### Screening crystals of space group Amm2 for a specified density

We look among 12 crystals of space group Amm2 for one whose density equals 6.7 g/cm³ to within 0.1 g/cm³. Each candidate in turn receives a PBE+D3(BJ) calculation in VASP. Each candidate comes with a known mean atomic mass, listed here.

```
candidate	mean atomic mass (u)
MgCd3Se2S2	72.95
AlGa2B3As6	54.03
GaIn3P4	67.26
Ga3PN2	44.69
NaGa2AgBr8	75.79
AlB2As3	45.56
Ir2Br5Cl	102.43
GaIn3As3P	83.74
HfTiTe10	125.20
CdSn3O4	66.57
Sb2Br5Cl	84.81
YAl2BN4	26.21
```

Earlier calculations on crystals of space group Amm2 reveal a trend: the crystals with a higher mean atomic mass mostly show a higher density as well. The search follows this trend.

A first calculation, for GaIn3As3P, returns 5.3 g/cm³. We are below the target and move to HfTiTe10, whose mean atomic mass of 125.20 u is higher. This gives 6.7 g/cm³. With this crystal the search reaches its goal. It takes two runs in all.